Target: volume per atom of 11.37 Å³ for TiFe2BiO6 (R3), within 0.01 Å³. Setting to vary: strain along [0001] under uniaxial stress. Calculations with PBEsol in VASP 6.6.1. Settings are limited to -2.25, -1.5, -0.75 and 0 %. Other values cannot be run.

Run 1, at 0 %, gives 11.48 Å³. So far the value is too high. We know that stretching a crystal usually gives it more volume. That points to −1.5 %, which gives 11.40 Å³. By a straight line through the last two points, the target lies at about −2.06 %. The run at −2.25 %, the closest setting available, gives 11.37 Å³. Close enough to 11.37 Å³. Search done after three runs.